Finding the strain along [100] under uniaxial stress at which Ni3PtSi3Ge (Pm) reaches a given volume per atom

At which strain along [100] under uniaxial stress does Ni3PtSi3Ge (Pm) have a volume per atom of 13.02 Å³, within 0.01 Å³? The calculations below, done with r2SCAN in VASP 6.6.1, answer this. The available settings for runs are -1, 0, +1 and +2 %, and no others.

Starting at 0 % gives 13.08 Å³. The value so far is too high. Since stretching a crystal usually gives it more volume, the next run was -1 %, which gave 13.03 Å³. This lies within the tolerance of the target, which ends the search.